The question is which of 12 crystals that contain yttrium has a degree of spin polarisation near the Fermi level of 47.46 %, within 3.00 %. I calculated the degree of spin polarisation near the Fermi level with PBE in VASP 6.6.1, one candidate at a time. Before these calculations, the structures had been relaxed with PBEsol, which is another method.

The mean atomic mass is already known for every candidate:

```
candidate	structure	mean atomic mass (u)
YVO3	Imma	38
Y2CoNiO6	P-6m2	39
Y2CrCoO6	P-6m2	38
YRu3Pb2	P6/mmm	134
KYCrO3	Imm2	38
BaY2MnO5	Immm	50
Y2MnCoO6	P-6m2	39
Y2Ti2S3O3	P-4m2	42
Y2AlCoO6	P-6m2	36
YIn2Ru3	P6/mmm	104
YRu3Sn2	P6/mmm	105
YCrGe2	Cmcm	72
```

For crystals that contain yttrium, earlier results suggest that those with a higher mean atomic mass mostly have a lower degree of spin polarisation near the Fermi level. That helps narrow down which candidate to try. The first candidate is YRu3Sn2, and its degree of spin polarisation near the Fermi level comes out at 8.46 %. Too low. Moving to a lower mean atomic mass, the next candidate is YCrGe2 (72 u), which gives 5.05 %. YCrGe2 went in the opposite direction to what the mean atomic mass suggested, so the mean atomic mass is only a rough guide. Since the result is below the target, I picked a crystal with a lower mean atomic mass, YVO3 with 38 u, and got 99.80 %. Going by a straight line through the last two results, the target sits at roughly 57 u in mean atomic mass. Next is BaY2MnO5 (50 u), the closest match left, at 46.08 %. It's within the tolerance, so this is the one. Total: four runs.